This entry seeks the share of Sb replaced by Bi at which V3Sb2 (R-3m) has a density of states near the Fermi level of 0.810 states/eV per atom. A deviation of 0.002 states/eV per atom is accepted. The runs use SCAN in VASP 6.6.1. The crystal structures had been relaxed beforehand with r2SCAN. Only the settings 0, 25, 50, 75 and 100 % are available for runs.

The search starts at 25 %. The value there is 0.759 states/eV per atom. The target is higher. With one run only, the way to go is unclear. The next run is at 0 %. It gives 0.706 states/eV per atom. The last two runs define a straight line. It meets the target at about 49 %. At 50 %, the nearest setting, the value is 0.811 states/eV per atom. The result matches the target of 0.810 states/eV per atom within the tolerance. The search stops after three runs.